We are given 12 crystals of space group Pm and wish to find one whose band gap lies within 0.1 eV of 1.4 eV. The band gap is computed for a single candidate at a time, with revPBE in GPAW. The crystal structures had been relaxed beforehand with PBEsol. We start from the following table, which gives the known mean atomic mass of each candidate.

\begin{tabular}{lr}
\hline
candidate & mean atomic mass (u) \\
\hline
SiGe3Sn2N8 & 42.5 \\
Ni2Cu3Ag & 69.3 \\
SiGe4SnN8 & 39.2 \\
Ga10Sb7As2P & 86.5 \\
Al6Sb2AsP3 & 47.8 \\
BaCaZr2O6 & 45.6 \\
Fe6CoNiB8 & 33.7 \\
ScAl2GaN4 & 28.1 \\
YAl2Ga4InN8 & 40.5 \\
In4Sb2AsP & 101.1 \\
VMnBi2Br2 & 113.9 \\
CaY2TeSe3 & 83.2 \\
\hline
\end{tabular}

Earlier results for crystals of space group Pm show that those with a higher mean atomic mass mostly have a smaller band gap. We use this to guide the choice.

For the first candidate, Ga10Sb7As2P, we obtain a band gap of 0.0 eV.

To bring the value up, we move to Al6Sb2AsP3, whose mean atomic mass of 47.8 u is lower. Its result is 0.8 eV.

Too low, so a lower mean atomic mass is wanted. We take ScAl2GaN4 (28.1 u), which yields 3.3 eV.

From a linear estimate, a mean atomic mass of about 43.1 u should hit the target. Of the remaining crystals, SiGe3Sn2N8 is closest at 42.5 u, and its result is 1.5 eV.

That matches the target of 1.4 eV, so this crystal is the one sought.